A target band gap in crystals that contain sulfur

Take 11 crystals that contain sulfur. We're looking for a band gap of 1.739 eV, to within 0.100 eV. We compute one candidate at a time, with TASK in VASP. Structures first, then these numbers. The structures were relaxed with rVV10. Here's the mean atomic mass of each candidate. That part is known already.

| candidate | structure | mean atomic mass (u) |
|---|---|---|
| Zn2HgS3 | P1 | 71 |
| Bi2Sb2S3 | R-3m | 108 |
| H4CSN2 | P2_12_12 | 10 |
| ZnS | P6_222 | 49 |
| Sb2P2S3 | R-3m | 57 |
| ZnCoS2 | P-4m2 | 47 |
| Ag2C2SN2O | Pm | 39 |
| Sb2As2S3 | R-3m | 70 |
| Pb2SO | Pmc2_1 | 116 |
| HgS | P3_221 | 116 |
| AgCSN | P2_1/m | 41 |

In crystals that contain sulfur, earlier results link the two the other way round. A higher mean atomic mass mostly means a smaller band gap. We let that steer the choice.

We start with ZnS. Its band gap comes out at 2.916 eV.

Too high. So next we want a higher mean atomic mass. That's Zn2HgS3, at 71 u. It gives 1.746 eV.

This crystal fits. The search ends here.